Calculations with WC in SIESTA were used to find at which pressure the lattice parameter c of NaAuBr2 (R-3m) came to 18.3858 Å, within 0.0400 Å. Calculations could be carried out only at 0, 0.5, 1 and 2 GPa.

At 0 GPa, the starting point, the result was 18.5723 Å. The value so far was too high. Since pressure usually shortens the lattice parameters, the next run used 0.5 GPa, which gave 18.3695 Å. The target of 18.3858 Å was thereby met within the tolerance, and the search ended after two runs.